Adjusting the biaxial strain in the (10-10) plane to reach a set minimum direct gap in CaMg2Sb2 (P-3m1)

We sought the biaxial strain in the (10-10) plane at which the minimum direct gap of CaMg2Sb2 (P-3m1) reaches 1.857 eV to within 0.004 eV, using r2SCAN+SOC calculations in the unnamed code. The structures were not relaxed in this step but had already been optimised with PBEsol. Runs are available at -1.2, 0, +1.2 and +2.4 % and at no other settings.

The search started at 0 %, where the value obtained was 1.802 eV. The result lies below the target. To establish the trend, a second point was calculated at +2.4 %, giving 1.859 eV. With this value inside the tolerance, the search was concluded. Interpolating between the runs, exactly 1.857 eV would be reached at about +2.32 %.